Using WC in GPAW 26.7.0, I looked for the biaxial strain in the (10-10) plane at which the band gap of K2PdC2 (P-3m1) equals 1.245 eV to within 0.006 eV. The geometries were relaxed beforehand, using PBEsol. I could only run the calculations at -2.25, -1.5, -0.75 and 0 %, so the answer has to come from those settings.

I started at −2.25 % and got 1.208 eV. Because I had started at an extreme setting and fallen short, there was only one direction left to go. I moved to −0.75 % and obtained 1.283 eV.

Fitting a straight line to the last two runs points to about −1.51 %. The nearest setting, −1.5 %, gives 1.249 eV. That result lies within the tolerance, so three runs were all it took.